Here's the question: at which strain along [11-20] under uniaxial stress does the volume per atom of BaTiO3 (R3m) reach 13.57 Å³, to within 0.01 Å³? We answer it with SevenNet-l3i5 calculations in SevenNet. The runs available to us cover 0, +0.75, +1.5 and +2.25 %, and nothing in between.

First we try 0 %, which gives 13.55 Å³. So far the result is too low. We know that stretching a crystal usually gives it more volume. That points us to +0.75 %, which comes out at 13.58 Å³.

So we are within the tolerance of the target and can stop here. Between the runs, an interpolation puts exactly 13.57 Å³ at about +0.500 %.